# Finding a target formation energy among crystals that contain niobium

Which of these 10 crystals that contain niobium has a formation energy of -3.33 eV/atom, within 0.10 eV/atom? To find out, we calculate the formation energy candidate by candidate, with r2SCAN+rVV10 in the unnamed plane-wave code.

For reference, we list the mean nearest-neighbour distance of each candidate. These values come from earlier calculations.

| candidate | mean nearest-neighbour distance (Å) |
|---|---|
| NbWSe4 (P-6m2) | 2.56 |
| NbN (WC type) | 2.23 |
| NbMo3S8 (Imm2) | 2.41 |
| SrMgNb2Pb2O9 (P-3m1) | 2.13 |
| NbN (NiAs type) | 2.21 |
| Ti3NbMn4 (Fmmm) | 2.57 |
| Nb2Cr3Mo (R-3m) | 2.62 |
| Nb2WTe2Se2S2 (P3m1) | 2.59 |
| NbMoS4 (Cm) | 2.42 |
| LaYNb2O8 (C2) | 1.96 |

In earlier results for crystals that contain niobium, crystals whose mean nearest-neighbour distance is larger mostly have a formation energy that is higher. This gives us a reasonable order in which to try the candidates. The calculation for NbN (WC type) comes first and gives -1.41 eV/atom. The result is above the target. We therefore choose a candidate with a smaller mean nearest-neighbour distance, namely LaYNb2O8 at 1.96 Å, and obtain -3.49 eV/atom. This is too low, so we turn to a crystal with a larger mean nearest-neighbour distance: SrMgNb2Pb2O9, whose mean nearest-neighbour distance is 2.13 Å. It gives -2.66 eV/atom. At this point the search has found no crystal that fits. The wanted mean nearest-neighbour distance should lie between 1.96 Å and 2.13 Å, as the results and the guiding rule indicate, and no candidate left to try lies in that range. Across three runs, the closest value was -3.49 eV/atom, for LaYNb2O8.